# Finding the pressure that gives Al2O3 (R-3c) a chosen density

We want to know the pressure at which Al2O3 (R-3c) has a density of 3.97 g/cm³, to within 0.01 g/cm³. The runs below were done with PET-OMat-S in UPET 0.3.1. Keep in mind that runs exist for 0, 3, 6, 9 and 12 GPa only.

Starting at 0 GPa, we obtain 3.87 g/cm³. The value so far is too low. Since pressure raises the density, the next run moves to 6 GPa, which gives 3.97 g/cm³. This is within the tolerance, so the search stops here.